This search concerns GaSb (zinc blende) and its entropy at 298 K. The target is 38.68 J/(K·mol of atoms), with a tolerance of 0.04 J/(K·mol of atoms). The setting to vary is the pressure, and the runs use PET-OMAD-S in UPET 0.3.1. The available settings are limited to 0, 1, 2, 3 and 4 GPa.

The search starts at 4 GPa. The result is 38.56 J/(K·mol of atoms).

The first run was made at a setting at one end of the range, and its value was too low, so only settings on one side remain. The next run therefore uses 2 GPa, which gives 38.87 J/(K·mol of atoms).

A linear estimate from the last two runs puts the target near 3.2 GPa. The closest setting that can be used is 3 GPa. The run there gives 38.70 J/(K·mol of atoms).

This value is close enough to 38.68 J/(K·mol of atoms). The search ends after three runs.